Calculations with PBEsol, run in VASP 6.6.1, were used to find the pressure that brings the electronic permittivity of KNbO3 (R3m) to 5.67, allowing a deviation of 0.01. For this question the available runs cover 0, 2, 4 and 6 GPa only.

Starting at 0 GPa, the calculation gives 5.55.

The opening run sat at the end of the available range and fell short of the target. Only one direction is left to try, so 4 GPa follows, with a result of 5.76.

A linear estimate from the last two results puts the target near 2.3 GPa, so the next run is at 2 GPa, the closest setting available, and gives 5.67.

With this the result falls inside the tolerance, so no further runs are needed.